This search runs through 12 crystals that contain sulfur, one calculation at a time, until one has a minimum direct gap of 1.47 eV, within 0.06 eV. All calculations use rVV10 in the unnamed code. Here is the volume per atom for each candidate, as found in earlier calculations.

```
candidate,structure,volume per atom (Å³)
H3C4S,P2_1/c,11.4
H2C4SN,P2_1/c,11.5
Ga8Se5S3,P3m1,24.4
SnS2,CdI2 type,23.6
HfS2,CdI2 type,22.7
Hf2Sn2SeS7,P3m1,23.6
Zr2Sn2SeS7,P3m1,23.8
ZrS2,CdI2 type,23.1
H8C9S,P2_1/c,9.7
MoS2,P6_3/mmc,18.5
PH5C4SO4,P-1,11.8
ZrS2,P6_3mc,23.4
```

Previous results for crystals that contain sulfur point to a pattern. Those with a larger volume per atom tend to have a smaller minimum direct gap, and this pattern steers the search.

The first candidate is MoS2, whose minimum direct gap comes out at 1.55 eV.

The last result lies above the target, which calls for a larger volume per atom. The candidate HfS2, at 22.7 Å³, yields 1.83 eV.

The rule of thumb does not hold for HfS2, whose result moved away from the target. Other things besides the volume per atom matter, so the search continues. To bring the value down toward the target, we take Ga8Se5S3, with a larger volume per atom of 24.4 Å³. Its result is 0.49 eV.

Joining the last two results with a straight line points to a volume per atom near 23.2 Å³. The closest remaining candidate is ZrS2 (CdI2 type), at 23.1 Å³, which yields 1.42 eV.

The value now falls within the accepted range around the target, so this is the crystal the search was after.